## Finding the strain along [001] under uniaxial stress at which Ta3Si (P4_2/n) reaches a given density

I looked for the strain along [001] under uniaxial stress at which the density of Ta3Si (P4_2/n) comes to 14.301 g/cm³, within 0.008 g/cm³, using PET-OMAD-S in UPET. The setup allows runs at -1.6, -0.8, 0, +0.8 and +1.6 % and at no other settings.

The first setting is +1.6 %. The result is 14.242 g/cm³. The value so far is too low. Since stretching a crystal usually lowers its density, the next run was 0 %, which gave 14.325 g/cm³.

The linear estimate from the last two runs is about +0.46 %. The closest setting available is +0.8 %, giving 14.286 g/cm³. No setting reaches the target of 14.301 g/cm³ within the tolerance. The target lies between the results for 0 % and +0.8 %, which are neighbouring settings, but neither result is close enough. The closest is +0.8 %, at 14.286 g/cm³. A straight line between the two results reaches 14.301 g/cm³ at about +0.49 %.